Searching among crystals of space group Fm-3m for a given minimum direct gap

Among 11 crystals of space group Fm-3m, we seek one whose minimum direct gap is 6.40 eV, to within 0.10 eV. Each candidate is calculated in turn with GLLB-SC, using GPAW. The crystal structures used here had previously been relaxed with LDA.

Each candidate's mean atomic mass is known already, and the table below lists it.

| candidate | mean atomic mass (u) |
|---|---|
| Cs2TeCl6 | 67.3 |
| Tl2TeCl6 | 83.2 |
| Rb2TeCl6 | 56.8 |
| CsTlF3 | 78.9 |
| BaSrTi2O6 | 41.7 |
| K2SiF6 | 24.5 |
| BaCaTi2O6 | 36.9 |
| K2TeCl6 | 46.5 |
| BaTi2PbO6 | 53.6 |
| Cs2GeCl6 | 61.2 |
| Sr2ZnMoO6 | 43.3 |

Earlier results for crystals of space group Fm-3m show that those with a higher mean atomic mass mostly have a smaller minimum direct gap. This guides the choice of the next candidate.

Starting with K2TeCl6, we obtain 3.83 eV. Since the value is too low, the next candidate should have a lower mean atomic mass. We choose K2SiF6 (24.5 u), which gives 14.05 eV. A straight line through the last two results puts the target at a mean atomic mass of about 41.0 u. Of the remaining candidates, BaSrTi2O6 comes nearest (41.7 u), and it gives 3.93 eV. Assuming a straight-line relation between the last two results, we arrive at a mean atomic mass of about 37.5 u. Taking BaCaTi2O6, at 36.9 u the nearest remaining, we find 3.97 eV. Let us summarize the search. Following its rule and the results gathered, one expects the desired crystal to have a mean atomic mass no lower than 24.5 u and no higher than 36.9 u. Inspection of the remaining candidates shows that none has a mean atomic mass in this interval, so the search yields no crystal. For comparison, BaCaTi2O6 gave the closest value, 3.97 eV, over the four runs carried out.